Task: find the strain along [111] under uniaxial stress at which the magnetocrystalline anisotropy energy of MnCoRhGe (F-43m) reaches -0.011 meV/atom within 0.001 meV/atom, using r2SCAN calculations in the unnamed code. The available settings are -2, -1, 0, +1 and +2 %, and no others.

At 0 %: 0.000 meV/atom. Too high, and one run shows no direction, so a second run follows at +1 %: 0.005 meV/atom. The last two runs, joined by a straight line, point to about -2.2 %. At -2 %, the closest available, the result is -0.011 meV/atom. This matches -0.011 meV/atom within the tolerance. The search ends after three runs.

Here are the runs in the order they were carried out.

| strain (%) | magnetic anisotropy, positive for an easy axis (meV/atom) |
|---|---|
| 0 | 0.000 |
| 1 | 0.005 |
| -2 | -0.011 |